### Locating a crystal with a set minimum direct gap among crystals that contain tin

Of 11 crystals that contain tin, which reaches a minimum direct gap of 1.57 eV, within 0.07 eV? Calculations with r2SCAN+rVV10 in the unnamed plane-wave code answer this, one candidate at a time.

The following table gives the known mean atomic mass of each candidate.

| candidate | mean atomic mass (u) |
|---|---|
| SnH22C16Br6N2F2 (P-1) | 17.9 |
| Sn4Te2SeS (Pm) | 105.1 |
| MgSnO2 (P4mm) | 43.8 |
| SnC (P6_3mc) | 65.4 |
| KLaSn2O6 (P4/mmm) | 51.1 |
| BaSnO2 (P4mm) | 72.0 |
| SnPBr (P3m1) | 76.5 |
| K2SnPbI6 (P4/mmm) | 116.6 |
| SnTe (Pnma) | 123.2 |
| NbSn2BiO6 (Pmm2) | 63.5 |
| Sn3TeSe5 (R3) | 97.6 |

The choice is guided by earlier results for crystals that contain tin: a higher mean atomic mass usually comes with a smaller minimum direct gap.

1. MgSnO2 is calculated first and gives 2.46 eV.
2. Too high. Next is a crystal with a higher mean atomic mass: SnPBr, at 76.5 u. It gives 1.36 eV.
3. Following a linear estimate, the target should lie at a mean atomic mass of about 70.3 u. No remaining crystal is closer to this than BaSnO2, at 72.0 u. Its result is 1.55 eV.

This meets the target within the tolerance, so the search ends here with this crystal.